We look for a crystal among 10 crystals that contain bismuth with a minimum optical phonon frequency of 37.5 cm⁻¹. A result within 0.9 cm⁻¹ counts. Each candidate is calculated on its own with PET-OMat-S in UPET.

For each candidate, the bulk modulus is already known from earlier calculations. The table shows these values.

```
candidate  structure  bulk modulus (GPa)
In2PtBi2        C2/c                  54
In3Bi2P         P3m1                  34
Sc2BiP      P6_3/mmc                  73
Au5Bi            R32                 111
Cr2InBiO6         R3                 152
NbSnBi            Cc                  91
LaMnBiAs      I4/mmm                  60
ThBi2         P4/nmm                  62
Al5Bi2Sb3        R3m                  44
NbAg2BiO6        R-3                 136
```

For crystals that contain bismuth, earlier results show that the bulk modulus and the minimum optical phonon frequency mostly rise together. So a higher bulk modulus points to a higher minimum optical phonon frequency. I chose candidates with this in mind.

Our first candidate is In3Bi2P, with a calculated minimum optical phonon frequency of 17.9 cm⁻¹. The result is below the target. The next candidate should have a higher bulk modulus. We choose ThBi2, at 62 GPa. It gives 38.1 cm⁻¹. This is within the tolerance of the target. So this is the crystal we were looking for.